This search looks for the strain along [001] under uniaxial stress at which the uniaxial stress of Mg2Zn3O5 (I-4m2) comes to -0.66 GPa, within 0.08 GPa, using PET-MAD-S 1.6 in UPET 0.3.1. The search is limited to the settings -1.5, -0.75, +0.75 and +1.5 %.

The first run, at +1.5 %, gives 0.94 GPa. The value so far is too high. Since more stretching needs more tensile stress, the search moves to -0.75 %, which gives -0.34 GPa. A straight line through the last two runs reaches the target at about -1.31 %. The nearest available setting is -1.5 %, which gives -0.70 GPa. The target of -0.66 GPa is met within the tolerance, so no further run is needed.